### Finding the right shear modulus among crystals of two elements

Using UPET with PET-OMat-S, we calculate the shear modulus of 12 crystals of two elements one at a time until one comes within 5.00 GPa of 23.49 GPa.

From earlier calculations, we have the following values of volume per atom for the candidates.

| candidate | structure | volume per atom (Å³) |
|---|---|---|
| Co5Ir3 | Cmm2 | 12.33 |
| Ga12Mo | Im-3 | 17.64 |
| TaAs | I4_1md | 17.64 |
| CoIr | P4/mmm | 12.61 |
| Si7Ge | P-4m2 | 20.77 |
| PdIr3 | Cu3Au type | 14.67 |
| Si3Sn | Fmm2 | 25.13 |
| Ni3Si | Cu3Au type | 10.72 |
| Ge3Pb | C2/m | 28.49 |
| CePt | CsCl type | 22.81 |
| AlPd | CsCl type | 14.56 |
| ScSe | rock salt | 20.59 |

Looking at earlier results for crystals of two elements, a larger volume per atom usually comes with a lower shear modulus. The search makes use of this.

Our first calculation, for TaAs, yields 94.70 GPa.

With the result above the target, we try Si3Sn, whose volume per atom of 25.13 Å³ is larger. Its result is 32.79 GPa.

That is too high, so we turn to a crystal with a larger volume per atom: Ge3Pb, whose volume per atom is 28.49 Å³. It gives 23.35 GPa.

This crystal fits the target of 23.49 GPa, which ends the search.